Tuning the volume per atom of NbP (I4_1md) by share of P replaced by As

The question is which share of P replaced by As brings the volume per atom of NbP (I4_1md) to 17.15 Å³, within 0.08 Å³. It is answered by PBEsol calculations carried out with the unnamed code. Runs are available at 0, 25, 50, 75 and 100 % and at no intermediate or further settings.

Starting at 25 %, the calculated value is 15.95 Å³. The first value is under the target. To find which way to go, 75 % is tried next, which gives 16.74 Å³. Continuing in the same direction to 100 % gives 17.14 Å³, as the previous step was too short. This is sufficiently close to the target of 17.15 Å³, so the search ends after three runs.

The table below records each of the runs described above in the sequence in which they were carried out.

| share replaced (%) | volume per atom (Å³) |
|---|---|
| 25 | 15.95 |
| 75 | 16.74 |
| 100 | 17.14 |